**Finding the biaxial strain in the (0001) plane at which AlAuAsI (R3m) reaches a target mean nearest-neighbour distance**

Which biaxial strain in the (0001) plane gives AlAuAsI (R3m) a mean nearest-neighbour distance of 2.5118 Å? We accept results within 0.0007 Å. The calculations use VASP with PBE. The available settings are -0.8, 0, +0.8 and +1.6 %. Runs at any other setting are not possible.

The first run, at −0.8 %, gives 2.5031 Å.

From physics we know that stretching a crystal usually moves its atoms apart. The current value is too low, so we move to +0.8 %. The result is 2.5119 Å.

It is within the tolerance. So two runs were enough to reach the target.